This search looks for the biaxial strain in the (001) plane that brings the band gap of MgF2 (rutile) to 7.66 eV within 0.01 eV. All runs use RPBE in Elk 10.4.9. Before these calculations, all structures were relaxed with PBEsol. Only the settings -3.6, -2.4, -1.2 and 0 % were available for the runs.

With the setting at −1.2 %, the first result is 7.50 eV. Since the value is below the target and a single run gives no direction, a second run follows at −2.4 %, giving 7.58 eV. A straight line through the last two runs reaches the target at about −3.6 %. The nearest available setting is −3.6 %, which gives 7.65 eV. That result lies close enough to 7.66 eV, so no further run is needed.

The table that follows gives every run in the sequence in which it was carried out.

| strain (%) | band gap (eV) |
|---|---|
| −1.2 | 7.50 |
| −2.4 | 7.58 |
| −3.6 | 7.65 |